# Films that contain phosphorus screened for a wanted ionisation energy

Among 12 films that contain phosphorus, we looked for an ionisation energy of 4.85 eV, within 0.07 eV. The ionisation energy was computed with PBE in GPAW 26.7.0 for one candidate at a time.

Earlier calculations give the mean nearest-neighbour distance of every candidate. These values are listed below.

\begin{tabular}{lrrr}
\hline
candidate & crystal structure & film & mean nearest-neighbour distance (Å) \\
\hline
SrCuP(11-20) & P6\_3/mmc & 6.2 Å & 2.53 \\
Al2PN(11-20) & P3m1 & 3.5 Å & 1.92 \\
CaCd2P2(11-20) & P-3m1 & 8.6 Å & 2.67 \\
Al5AsP4(100) & I-4 & 8.8 Å & 2.37 \\
P2Te3(010) & Pnma & 3.8 Å & 2.52 \\
Ga3As2P(11-20) & P3m1 & 7.9 Å & 2.43 \\
AlIn2AsP2(11-20) & P3m1 & 6.2 Å & 2.48 \\
Al4InAs2P3(010) & Cm & 8.0 Å & 2.40 \\
In2SbP(11-20) & R3m & 8.9 Å & 2.63 \\
BeGeAsP(11-20) & R3m & 9.5 Å & 2.24 \\
InBP2(11-20) & R3m & 7.4 Å & 2.10 \\
Na3P(0001) & P6\_3/mmc & 4.4 Å & 2.89 \\
\hline
\end{tabular}

For films that contain phosphorus, earlier results show that the ionisation energy is mostly lower where the mean nearest-neighbour distance is larger. The search made use of this.

We began with Al2PN(11-20), which gives 5.70 eV. To lower the result, we chose BeGeAsP(11-20), whose mean nearest-neighbour distance is larger (2.24 Å). This gives 5.04 eV. A straight line through the last two results points to a mean nearest-neighbour distance near 2.33 Å. The nearest candidate left is Al5AsP4(100) (2.37 Å), and it gives 5.24 eV. For Al5AsP4(100), the value went the wrong way. The mean nearest-neighbour distance alone does not decide the result. To lower the result, we chose AlIn2AsP2(11-20), whose mean nearest-neighbour distance is larger (2.48 Å). This gives 5.32 eV. With AlIn2AsP2(11-20), the value moved away from the target. The mean nearest-neighbour distance is therefore not all that matters, and we continued the search. To lower the result, we chose In2SbP(11-20), whose mean nearest-neighbour distance is larger (2.63 Å). This gives 4.85 eV. Its value matches 4.85 eV within the tolerance, so this crystal is the one we looked for.